The aim here is to find the biaxial strain in the (001) plane at which Al4Ni3Ag (Cmmm) has an in-plane stress of 3.0 GPa, to within 0.2 GPa. The runs were done with PBEsol in VASP. Bear in mind that we can only look at -1.5, -0.75, +0.75 and +1.5 %, since those are the settings for which runs can be done here.

Starting from -0.75 %, the first result is -1.3 GPa. The value so far is too low. Since more stretching needs more tensile stress, the next setting to try is +1.5 %, which gives 3.0 GPa. This is within the tolerance of the target, so the search stops here after two runs.